Search over 10 crystals that contain niobium for a formation energy of -0.44 eV/atom, within 0.10 eV/atom. Method: PBEsol. Program: SIESTA. One candidate per run. For every candidate, the mean atomic mass is already known. It is listed below.

```
candidate            mean atomic mass (u)
TiNbN2 (C2/m)                          42
Nb4P3C (Pmmm)                          60
NbAg (R-3m)                           100
Nb2W2Mo3 (R3m)                        120
TaNbSi2 (Immm)                         83
LaLuTaNbO8 (P2)                        60
Ca2LaNbO6 (Pmm2)                       41
Nb4Al3C6 (P6_3/mmc)                    40
NbCrO4 (Imm2)                          35
NbCrAs2Cl2 (P2/m)                      61
```

For crystals that contain niobium, mean atomic mass and formation energy mostly rise together: a higher mean atomic mass, a higher formation energy. This guides which candidate comes next.

Run 1 is Ca2LaNbO6. Its formation energy comes out as -3.02 eV/atom.

This is too low. The next candidate is NbAg, whose mean atomic mass is higher, at 100 u. It gives 0.26 eV/atom.

Linear estimate: a mean atomic mass of about 87 u. Nearest remaining candidate: TaNbSi2, with 83 u. Result: -0.37 eV/atom.

That matches -0.44 eV/atom. Search done after three runs.